Which of 13 crystals that contain magnesium has a Young's modulus of 149.18 GPa, within 6.00 GPa? To answer this, candidates are calculated one after another with MACE-MPA-0 in MACE. Earlier calculations provide the volume per atom of each candidate, as listed below.

| candidate | structure | volume per atom (Å³) |
|---|---|---|
| MgZn4CdO6 | Cmmm | 10.764 |
| MgAs2O6 | P-42_1m | 10.300 |
| MgSc2Al2CdO8 | Pm | 11.614 |
| Mg4CdTe4Se | R-3m | 25.971 |
| MgCdS2O8 | Amm2 | 12.479 |
| MgCoPt2O4 | P2/m | 11.136 |
| MgHfTa2O8 | P2 | 11.909 |
| Mg2In2O5 | P6_3/mmc | 13.413 |
| Mg2ScAl3O8 | R-3m | 10.345 |
| MgHgTe2 | P3m1 | 35.815 |
| Mg2ZnHgO4 | I4mm | 11.857 |
| Mg2Zn2HgO5 | R3m | 13.348 |
| MgMnCdO3 | P3m1 | 14.459 |

The choice was guided by earlier results for crystals that contain magnesium, among which those with a larger volume per atom mostly have a lower Young's modulus.

The first candidate is MgAs2O6, and its Young's modulus comes out as 205.47 GPa.

The value lies above the target. The next candidate, MgMnCdO3, has a larger volume per atom of 14.459 Å³ and gives 55.71 GPa.

A linear estimate from the last two results points to a volume per atom of about 11.863 Å³. The closest remaining candidate is Mg2ZnHgO4, with 11.857 Å³, which gives 121.96 GPa.

A straight line through the last two results puts the target at a volume per atom of about 10.788 Å³. Of the remaining candidates, MgZn4CdO6 comes nearest (10.764 Å³), and it gives 159.77 GPa.

Because this is too high, we move to a larger volume per atom and calculate MgSc2Al2CdO8, whose volume per atom is 11.614 Å³. This gives 146.78 GPa.

This is within the tolerance, and the search ended after five runs with this crystal.